We're searching for the biaxial strain in the (11-20) plane that gives SiC (wurtzite) an in-plane stress of -10.148 GPa, plus or minus 0.900 GPa, by running r2SCAN+D4 in VASP 6.6.1 at several settings. We can only run the calculation at a fixed set of settings, namely -1.6, -0.8, +0.8 and +1.6 %.

At -0.8 %, the first calculation comes out at -4.809 GPa. The value so far is too high. We know that more stretching needs more tensile stress, so the next setting should lie on the side that corrects this. That points to -1.6 %, which gives -9.805 GPa. Since this is within the tolerance of the target value, there is no need for another run.